The biaxial strain in the (001) plane at which ZrNbN2 (P4/mmm) reaches the wanted mean nearest-neighbour distance

Our aim was to tune the biaxial strain in the (001) plane until the mean nearest-neighbour distance of ZrNbN2 (P4/mmm) came within 0.0050 Å of 2.2000 Å. All runs were done in VASP 6.6.1 with PBEsol. The calculations could be done at -4.5, -3, -1.5 and 0 % only.

The first run, at 0 %, gives 2.2318 Å. So far the value is too high. We know that stretching a crystal usually moves its atoms apart, so the next step was -1.5 %, which gave 2.1996 Å. That lies within the tolerance of the target, so no more runs are needed. Between the runs we made, exactly 2.2000 Å should be reached near -1.48 %.